**Search over share of Cl replaced by Br for a specified volume per atom of CsCdCl3 (cubic perovskite)**

The aim is to establish, by PBEsol calculations in CP2K, the share of Cl replaced by Br at which the volume per atom of CsCdCl3 (cubic perovskite) equals 28.9 Å³ to within 0.2 Å³. The settings that can be calculated are 0, 33.3, 66.7, 83.3 and 100 %. Values in between cannot be run.

The first run, at 33.3 %, gives 30.5 Å³. Too high, and the direction is not yet known, so a second point was taken at 66.7 %, giving 32.1 Å³.

Wrong direction: the next run was therefore at 0 %, on the opposite side, and gives 28.9 Å³. The result is within tolerance of the target of 28.9 Å³, and the search closes here.